# Selecting from crystals that contain nitrogen by density

Target: a density of 5.85 g/cm³, within 0.20 g/cm³, among 12 crystals that contain nitrogen. Candidates are computed one by one using vdW-DF-cx in SIESTA 5.4.2. Known values of the mean atomic mass for the candidates:

| candidate | mean atomic mass (u) |
|---|---|
| Hf3GaN2 (Immm) | 106 |
| Zr2CN (P4/mmm) | 52 |
| TaCr5N6 (P-6m2) | 44 |
| GaN (zinc blende) | 42 |
| In6Sb3PN2 (Cm) | 93 |
| MoN (NiAs type) | 55 |
| InB2N3 (Cm) | 30 |
| ZnSiN2 (P3m1) | 30 |
| AlB2N3 (Fmm2) | 15 |
| AlBSbN (P-6m2) | 43 |
| ZrHf2TiC2N2 (P3m1) | 69 |
| Zr2HfCN2 (I4/mmm) | 67 |

Earlier results for crystals that contain nitrogen show that those with a higher mean atomic mass mostly have a higher density, which guides the choice.

We start with ZnSiN2, which gives 4.76 g/cm³. Below the target, hence GaN next, whose mean atomic mass of 42 u is higher. Result: 5.96 g/cm³. At 5.96 g/cm³, GaN satisfies the target of 5.85 g/cm³ after two runs.